# Selecting among crystals that contain gallium by band gap

Here the aim is to find, among 10 crystals that contain gallium, one with a band gap of 2.76 eV, within 0.10 eV. The calculations use HSE06 in VASP and cover one candidate at a time. The geometry of each crystal was relaxed beforehand, using r2SCAN.

The table lists each candidate with its mean atomic mass, which is already known.

```
candidate	structure	mean atomic mass (u)
ScAl2GaS6	R3	36.10
AlGa5As2P4	Cm	54.11
Nb2GaInO8	P2	41.53
Ga2InAs3	Imm2	79.84
AlGa2SbN2	P3m1	52.70
GaSb3N4	P3m1	61.38
Sr3Ga2O6	I4/mmm	45.30
ScV2GaO8	P-1	28.71
Al2GaP3	Imm2	36.10
GaIn5Sb6	P3m1	114.53
```

The choice is guided by earlier results. For crystals that contain gallium, those with a higher mean atomic mass mostly show a smaller band gap. The search starts with Ga2InAs3. It gives 0.94 eV. The value is too low. So the search moves to a lower mean atomic mass. The next candidate is Sr3Ga2O6 (45.30 u), which gives 2.80 eV. This crystal fits. Two runs were made in all.